At which pressure does the density of MgZnO2 (C2/m) reach 5.58 g/cm³, within 0.01 g/cm³? Calculations with rigid-ion Morse in LAMMPS 22 Jul 2025 are used to find out. No setting other than 0, 2.5, 5, 7.5 and 10 GPa is available for a run.

At 0 GPa, the starting point, the result is 5.44 g/cm³. The value so far is too low. Since pressure raises the density, the next setting is 2.5 GPa. It gives 5.51 g/cm³. By a linear estimate from the two most recent runs, the target lies at about 5.0 GPa. At 5 GPa, the nearest available setting, the result is 5.58 g/cm³. With the target at 5.58 g/cm³, the result falls within the tolerance. The search therefore stops.

For reference, the runs are tabulated below in the sequence in which they were carried out.

| pressure (GPa) | density (g/cm³) |
|---|---|
| 0 | 5.44 |
| 2.5 | 5.51 |
| 5 | 5.58 |